The biaxial strain in the (001) plane at which the density of Lu2NbAlO7 (Cm) reaches 6.24 g/cm³, within 0.01 g/cm³, is determined from calculations with PBEsol in VASP. Runs are possible at -0.8, 0, +0.8 and +1.6 % only, and no other settings were considered.

Starting at +1.6 %, the calculation yields 6.15 g/cm³. The last value was found to be too low. This points to the side of 0 %, because stretching a crystal usually lowers its density, and a value of 6.24 g/cm³ was obtained with that setting. The result therefore agrees with the target of 6.24 g/cm³ within the tolerance, so no further runs were made. In total, two runs were required.